Debye temperature among crystals that contain sulfur

The aim is to identify, among 14 crystals that contain sulfur, a crystal whose Debye temperature is 307.41 K within 6.00 K. Calculations with PBEsol in the unnamed plane-wave code are performed on one candidate at a time.

Earlier calculations provide the volume per atom of each candidate, as listed in the following table.

| candidate | structure | volume per atom (Å³) |
|---|---|---|
| InBiS3 | R3c | 24.5 |
| Y4Cu4Se3SO4 | I4mm | 15.5 |
| AgBS2 | I-42d | 15.7 |
| Li3VS4 | P-43m | 25.5 |
| HfSnS4 | I-4 | 27.8 |
| Mg6Se5S | R3 | 25.5 |
| MgGaInS4 | R3m | 21.4 |
| Ga2CuAgTe2S2 | C2 | 23.6 |
| Ag2H6SeSO10 | P1 | 11.5 |
| BaZrS3 | Pnma | 23.5 |
| GaCuHg2S4 | I-4 | 21.5 |
| CdPb5S6 | C2/m | 24.7 |
| MgS | wurtzite | 22.5 |
| CuInS2 | P-4m2 | 20.8 |

Earlier results for crystals that contain sulfur show that those with a larger volume per atom mostly have a lower Debye temperature, and this tendency guides the choice of candidates.

Starting with MgGaInS4, the calculated Debye temperature amounts to 245.80 K.

Because this value is below the target, the next calculation concerns Y4Cu4Se3SO4, whose volume per atom is smaller, at 15.5 Å³. It returns 344.15 K.

Because this value is above the target, the next calculation concerns CuInS2, whose volume per atom is larger, at 20.8 Å³. It returns 284.55 K.

The value lies below the target. The next candidate is therefore AgBS2, with a smaller volume per atom of 15.7 Å³, and its calculation yields 303.70 K.

This crystal is therefore the one sought, and the search concludes.